Calculations with PET-OMat-S in UPET are used to find the biaxial strain in the (001) plane that gives Si2N2O (Cmc2_1) a density of 2.742 g/cm³, with a tolerance of 0.010 g/cm³. Runs are available at -2.4, -1.2, 0, +1.2 and +2.4 % and at no intermediate or further settings.

Starting at +1.2 %, the calculated value is 2.682 g/cm³.

The result so far is too low. Since stretching a crystal usually lowers its density, the next run used 0 %, which gave 2.736 g/cm³. This is sufficiently close to the target of 2.742 g/cm³, so the search ends after two runs.